Among 11 crystals of space group P4/mmm that contain selenium, we seek one with a density of 6.239 g/cm³ within 0.100 g/cm³. The calculations use LDA as implemented in GPAW 26.7.0, one candidate at a time.

For guidance, the known mean atomic mass of each candidate appears below.

| candidate | mean atomic mass (u) |
|---|---|
| Sc2SeS | 50 |
| CuSe3 | 75 |
| GaCuSe2 | 73 |
| GeSn2PbSe2S2 | 92 |
| Sn2TeSe | 111 |
| TlPd5Se | 116 |
| Pb4Se3S | 137 |
| Sn2Pb2TeSe2S | 121 |
| Sn2SeS | 87 |
| AuSe3 | 108 |
| AgSe3 | 86 |

The choice of candidates follows a trend in earlier results for crystals of space group P4/mmm that contain selenium. There, a higher mean atomic mass mostly comes with a higher density.

We start with Sn2TeSe, which gives 6.633 g/cm³.

The value lies above the target, so we move to a lower mean atomic mass. AuSe3 has 108 u and gives 8.636 g/cm³.

Against the rule of thumb, AuSe3 increases the distance to the target. The mean atomic mass is thus not all that counts. Since the value is above the target, we try CuSe3, with a lower mean atomic mass of 75 u. This gives 6.188 g/cm³.

With this result inside the tolerance, the search identifies this crystal and stops.